## Finding the pressure at which CdPbS2 (P3m1) reaches a set lattice parameter a

This search concerns CdPbS2 (P3m1): which pressure gives a lattice parameter a of 4.03 Å, within 0.01 Å? Each run is a PBEsol calculation in Quantum ESPRESSO 7.5. We can only run the calculations at 0, 1, 2, 3 and 4 GPa.

Run one is at 0 GPa. It gives 4.17 Å. Our value is too high, and pressure usually shortens the lattice parameters. The search therefore moves to 2 GPa, where we get 4.09 Å. Right direction, but still short. Going on to 4 GPa gives 4.02 Å. The result matches the target within the tolerance, so we stop here. Interpolated between the results, the setting for exactly 4.03 Å is about 3.71 GPa.